Among 11 crystals that contain calcium, I looked for a density of states near the Fermi level of 0.26 states/eV per atom to within 0.01 states/eV per atom, calculating one candidate at a time with PBE in CP2K.

Earlier calculations already give the volume per atom of each candidate, and I have collected them in the table below.

| candidate | structure | volume per atom (Å³) |
|---|---|---|
| CaZn2Ga2 | P4/nmm | 19.67 |
| Ca2SnPbO6 | P4/mmm | 14.70 |
| BaCaZn2Ge2 | P-6m2 | 25.69 |
| SrCaCu2Se4 | P4/mmm | 24.46 |
| CaIn | CsCl type | 29.09 |
| SrCaNb2O6 | P4/mmm | 13.36 |
| CaVSeO2 | Amm2 | 16.16 |
| CaFe2PbO6 | P4/mmm | 11.43 |
| Ca2Ru2N3F3 | Fmm2 | 18.28 |
| NaCaO2 | P4/mmm | 14.08 |
| Ca2ZnPt | Amm2 | 24.92 |

In earlier results for crystals that contain calcium, a larger volume per atom is mostly paired with a higher density of states near the Fermi level. I used that pattern to decide which candidate to try.

I started with Ca2SnPbO6, which gives 0.04 states/eV per atom. The result is below the target, so I picked CaVSeO2, whose volume per atom is larger at 16.16 Å³. It gives 0.27 states/eV per atom. This is the crystal I was looking for, and the search ends after two runs.